Finding the share of W replaced by Cr that gives TaWN2 (P-6m2) a chosen lattice parameter a

The goal is a lattice parameter a of 2.864 Å for TaWN2 (P-6m2), with a tolerance of 0.003 Å. We vary the share of W replaced by Cr and calculate each case with PBEsol in VASP. The available settings are limited to 0, 25, 50, 75 and 100 %. Other settings cannot be computed.

A first calculation at 100 % gives 2.837 Å.

The opening run, at one extreme of the settings, fell short of the target. Because of this, only settings on one side are left. We try 50 % next and obtain 2.865 Å.

We are now within the tolerance, and the search is complete.

Between the runs, an interpolation places exactly 2.864 Å at about 51.8 %.